Runs with r2SCAN in VASP 6.6.1 search for the pressure that brings the density of LaHfNO2 (Pmma) to 8.84 g/cm³, within 0.02 g/cm³. The available settings are 0, 2.5, 5 and 7.5 GPa, and nothing in between can be run.

A first calculation at 2.5 GPa returns 8.74 g/cm³. The value so far is too low. Since pressure raises the density, the next setting is 5 GPa. It gives 8.84 g/cm³. This lies within the tolerance. Done in two runs.